Adjusting the biaxial strain in the (0001) plane to set the density of Hf3TiC3N (R3m)

Calculations with PBEsol in VASP were made to find at which biaxial strain in the (0001) plane the density of Hf3TiC3N (R3m) would come to 11.36 g/cm³, with a tolerance of 0.01 g/cm³. Only the settings -0.5, 0, +0.5 and +1 % were open to calculation.

The value obtained in the first run, at 0 %, was 11.44 g/cm³. So far the result had been too high. It is known that stretching a crystal usually lowers its density. The search therefore moved to +1 %, and this gave 11.27 g/cm³.

The last two runs, joined by a straight line, pointed to about +0.47 %. The next run was therefore made at +0.5 %, the nearest setting available, and gave 11.36 g/cm³. This result met the target of 11.36 g/cm³ within the tolerance, which ended the search after three runs.